Which of these 8 crystals of space group P4/mmm that contain cadmium has a density of 6.832 g/cm³, within 0.100 g/cm³? To find out, we calculate the density candidate by candidate, with PBE in VASP.

For every candidate the mean atomic mass is known in advance, as listed below.

```
candidate  mean atomic mass (u)
CaBeCdP2                     45
Mg3CdS2                      42
CdSnSe2                      97
SrCdCl4                      57
Mg3Cd2Te3                    85
CdHg5Te6                    157
Cd                          112
Cd4Se                       106
```

The choice is guided by what earlier results show for crystals of space group P4/mmm that contain cadmium. Within this group, a higher mean atomic mass mostly comes with a higher density. We begin with SrCdCl4, which gives 3.570 g/cm³. That lies below the target, so we look for a higher mean atomic mass. The choice is Cd, whose mean atomic mass is 112 u, and the result is 6.793 g/cm³. This crystal is the one we were looking for, so the search ends here.